This section asks which of 10 crystals that contain tin reaches a volume per atom of 26.1 Å³, to within 0.7 Å³. Candidates are calculated one by one with PET-OMAD-S in UPET.

The following table lists the mean atomic mass, which is known for every candidate.

```json
[
  {"candidate": "Ge4SnPb3", "structure": "I-42m", "mean atomic mass (u)": 128.85},
  {"candidate": "InCu6Sn", "structure": "P4/mmm", "mean atomic mass (u)": 76.85},
  {"candidate": "Si3Ge2SnN8", "structure": "Pm", "mean atomic mass (u)": 32.88},
  {"candidate": "LaSn2", "structure": "Cmmm", "mean atomic mass (u)": 125.44},
  {"candidate": "Si3Ge3Sn2", "structure": "Cm", "mean atomic mass (u)": 67.45},
  {"candidate": "Zn2SnPbSb2As2", "structure": "C2", "mean atomic mass (u)": 106.25},
  {"candidate": "GeSn3", "structure": "P2/m", "mean atomic mass (u)": 107.19},
  {"candidate": "Ge4SnTe4Se", "structure": "R3m", "mean atomic mass (u)": 99.86},
  {"candidate": "Si2Ge2Sn", "structure": "R3m", "mean atomic mass (u)": 64.03},
  {"candidate": "K4AlAgSn2", "structure": "C2/m", "mean atomic mass (u)": 66.08}
]
```

Earlier results for crystals that contain tin show that those with a higher mean atomic mass mostly have a larger volume per atom. This guides the choice of candidates.

Zn2SnPbSb2As2 is calculated first. The result is 28.5 Å³. The result is above the target. The next candidate, Ge4SnTe4Se, has a lower mean atomic mass of 99.86 u and gives 26.2 Å³. The target was 26.1 Å³, and this result lies within the tolerance. This crystal is therefore the one that was sought.